# Finding the biaxial strain in the (001) plane that gives Sc4AlN5 (Immm) a chosen volume per atom

At which biaxial strain in the (001) plane does the volume per atom of Sc4AlN5 (Immm) come to 11.187 Å³, within 0.040 Å³? I answered this with calculations using PBEsol in VASP. Only 0, +1.5, +3 and +4.5 % can be used as settings.

At 0 %, the first calculation yields 10.675 Å³.

At this point the result was too low. It is known that stretching a crystal usually gives it more volume, so the next run used +1.5 % and gave 10.927 Å³.

Drawing a straight line through the two most recent results puts the target at roughly +3.0 %. The nearest setting I can use is +3 %. It gives 11.188 Å³.

The value is within the tolerance, so the search was complete after three runs.